Here the goal is a longitudinal speed of sound of 3.7 km/s, to within 0.2 km/s, and the candidates are 15 crystals of space group P4/mmm. Using PBEsol in CP2K, we calculate them one at a time.

From previous calculations, the candidates have these values of mean nearest-neighbour distance:

```
candidate  mean nearest-neighbour distance (Å)
TaCo2Ir                                 2.6072
TiAl                                    2.8010
GePbTeSe                                3.0253
CuPd2Sn                                 2.7891
NiIr                                    2.5655
KLaTi2O6                                2.0950
HfZn2Ga                                 2.7871
KLaHf2O6                                2.1913
FeNiSi4                                 2.3108
SnPb                                    3.4781
GeSnS2                                  2.8062
HfAl                                    2.9571
Al2RhRu                                 2.5740
ZrAg                                    2.9743
BaTaNO2                                 2.2128
```

Past results for crystals of space group P4/mmm point the way, since a larger mean nearest-neighbour distance in these crystals has mostly come with a lower longitudinal speed of sound.

The search begins with TiAl, giving 7.3 km/s.

That is too high, so the next pick has a larger mean nearest-neighbour distance: SnPb, at 3.4781 Å. It gives 2.7 km/s.

The value lies below the target. A crystal with a smaller mean nearest-neighbour distance should help, so GePbTeSe (3.0253 Å) is next, giving 3.6 km/s.

This is the crystal we were looking for.